Using PBEsol in Quantum ESPRESSO, we calculate the Young's modulus of 10 crystals of space group P3m1 one at a time until we find one that reaches 121.98 GPa within 4.00 GPa.

From earlier calculations we already know the mean nearest-neighbour distance of each candidate, as listed in the following table.

```
candidate  mean nearest-neighbour distance (Å)
MgZnCdTe3                                2.717
AlIn3N4                                  2.048
BaGaSnH                                  2.205
Ca2AsCl                                  2.807
NbMoSi                                   2.528
MgHgTe2                                  2.801
GaAlSb2                                  2.650
SrAlGeH                                  2.120
Al3SbAsP                                 2.447
Zn2CdS3                                  2.347
```

Our choice is guided by earlier results for crystals of space group P3m1, in which a larger mean nearest-neighbour distance mostly went along with a lower Young's modulus. Beginning with Ca2AsCl, we find a Young's modulus of 28.99 GPa. As the last result is too low, we pick BaGaSnH, whose mean nearest-neighbour distance of 2.205 Å is smaller, and find 77.12 GPa. Since the value is too low, the search turns to a smaller mean nearest-neighbour distance, choosing AlIn3N4 (2.048 Å). It gives 162.07 GPa. A straight line through the last two results puts the target at a mean nearest-neighbour distance of about 2.122 Å. Of the crystals left, SrAlGeH comes nearest, with 2.120 Å, and it gives 100.10 GPa. At this point the search can go no further. The rule we have followed, together with what the calculations have shown, puts the mean nearest-neighbour distance of the wanted crystal somewhere between 2.048 Å and 2.120 Å, yet none of the remaining candidates lies there. Of everything computed in the four runs, the value for SrAlGeH came closest, at 100.10 GPa.